Search over 11 films with (100) faces that contain arsenic. Target electron affinity: 4.593 eV within 0.050 eV. Each candidate is a separate r2SCAN calculation in VASP 6.6.1.

Earlier calculations give the band gap for every candidate. These values are listed here.

```
candidate,crystal structure,film,band gap (eV)
In5As4P(100),I-4m2,4.3 Å,1.8
Ga2InAs2P(100),Imm2,6.1 Å,0.7
GaAlAs2(100),Pmn2_1,6.1 Å,0.6
Al2GaSb2As(100),Imm2,4.3 Å,1.8
Al2B3As5(100),C2,4.1 Å,0.5
Y4ScAs5(100),I4/m,9.0 Å,0.2
Al2InSbAs2(100),Imm2,10.5 Å,0.9
GaIn4As5(100),I-4,14.2 Å,1.0
Al2Ga3As5(100),I-4m2,6.0 Å,0.6
In3As2P(100),Imm2,8.5 Å,1.3
Ga5As3P2(100),Imm2,7.9 Å,1.4
```

For films with (100) faces that contain arsenic, earlier results link band gap and electron affinity. A larger band gap mostly means a smaller electron affinity. The next candidate is chosen on that basis. Starting candidate: Al2Ga3As5(100), with 4.848 eV. That is too high. Next comes a crystal with a larger band gap: GaIn4As5(100), at 1.0 eV. It gives 3.797 eV. Drawing a straight line through the last two results gives a band gap of about 0.7 eV. Ga2InAs2P(100), at 0.7 eV, is the nearest candidate left. Its result is 4.655 eV. The value is too high, so the search moves to a larger band gap. Al2InSbAs2(100) has 0.9 eV, and its result is 4.243 eV. End of search. The band gap of the wanted crystal should be between 0.7 eV and 0.9 eV. That estimate rests on the results and on the search rule. No untried candidate falls in this range. The closest result came from Ga2InAs2P(100): 4.655 eV. Total: four runs.